Which shear strain between [100] and [010] gives In6SbAsP4 (C2) the mean nearest-neighbour distance we want?

For In6SbAsP4 (C2), which shear strain between [100] and [010] gives a mean nearest-neighbour distance of 2.5711 Å, within 0.0005 Å? I find out by running PET-MAD-S 1.6+D3(BJ) calculations in UPET 0.3.1. Keep in mind that the calculations cover just 0, +1.8, +3.6 and +5.4 %. Values in between were not computed.

I begin with +1.8 %, which yields 2.5745 Å. The value is above the target. With a single run I cannot tell the direction, so I try +5.4 % next and get 2.5678 Å. The linear estimate from the last two runs is about +3.6 %. I use +3.6 %, the nearest available setting, which gives 2.5714 Å. The result lies within the tolerance, so I am done after three runs.